Selecting one of the crystals of space group P4/nmm by its effective electron mass

The question is which of 8 crystals of space group P4/nmm reaches an effective electron mass of 0.275 mₑ to within 0.020 mₑ. Candidates are calculated one after another with LDA in GPAW. The structures used here come from an earlier relaxation carried out with rev-vdW-DF2. The candidates and their minimum direct gap, as obtained in earlier calculations, are set out below.

| candidate | minimum direct gap (eV) |
|---|---|
| BaGeBr4 | 2.31 |
| SrSnF4 | 3.53 |
| GeSnO2 | 0.75 |
| BiIO | 1.69 |
| BaGeF4 | 3.82 |
| ZnGeO2 | 2.01 |
| BaGeCl4 | 2.78 |
| GeSnF4 | 2.74 |

Within crystals of space group P4/nmm, the minimum direct gap and the effective electron mass have so far tended to rise together, those with a larger minimum direct gap mostly having a larger effective electron mass. This informs the selection. Candidate 1: GeSnF4. Result: 1.224 mₑ. The result exceeds the target. The next candidate therefore has a smaller minimum direct gap: GeSnO2 (0.75 eV), which gives 0.287 mₑ. This is the crystal that was sought, and the search ends.